The task for InAlSb2 (P-4m2) is to find the shear strain between [001] and [110] that brings its band gap to 0.591 eV, within 0.006 eV, using LDA calculations in GPAW. Only 0, +1.5, +3 and +4.5 % are available as settings for the runs.

A first run is made at +4.5 % and gives 0.483 eV.

Since the opening run already used the extreme setting and fell short, the search can only move one way from here. Running +3 % next: 0.547 eV.

Drawing a straight line through the two latest results puts the target at about +2.0 %, so +1.5 % is used as the nearest available setting. Result: 0.595 eV.

Close enough to 0.591 eV. Done after three runs.